Searching crystals of space group R3 for a crystal with a target band gap

This search looks through 10 crystals of space group R3 for a band gap of 2.985 eV, within 0.100 eV. I ran PBE+D3(BJ) calculations in GPAW 26.7.0 for one candidate after another. The geometries come from a prior relaxation with PBEsol.

For every candidate, the mean atomic mass was known beforehand. It is listed below.

| candidate | mean atomic mass (u) |
|---|---|
| Lu2InSbO6 | 68.3 |
| InAu4Sb | 170.7 |
| Ga5InN6 | 45.6 |
| ZnCdSi2O6 | 33.0 |
| InAgAu4 | 168.4 |
| Zn4Si2GeSnO12 | 35.1 |
| GaAu4Pb | 177.5 |
| AlGa7As6P2 | 64.2 |
| Si3Pb3N8 | 58.4 |
| AlGa2InS6 | 47.4 |

Earlier results for crystals of space group R3 show that those with a higher mean atomic mass mostly have a smaller band gap. I use this to guide the choice. Starting candidate: Lu2InSbO6, result 2.264 eV. The result is below the target. Next came ZnCdSi2O6, with a lower mean atomic mass of 33.0 u, which gave 2.971 eV. This crystal is the one I was looking for.